For LaCuTeS (P2_1/c), the biaxial strain in the (010) plane is varied until the mean nearest-neighbour distance is within 0.001 Å of 2.519 Å. The runs use r2SCAN in VASP. Results can be obtained for -1.5, -0.75, 0, +0.75 and +1.5 %, and for no setting in between or beyond.

A first run at 0 % yields 2.530 Å. The next run uses -0.75 % and gives 2.524 Å. It was chosen because the value so far is too high and stretching a crystal usually moves its atoms apart. A linear estimate based on the last two runs gives roughly -1.38 %. The next run uses -1.5 %, nearest to that, and yields 2.519 Å. With 2.519 Å at -1.5 %, the target is reached. In total, three runs were needed.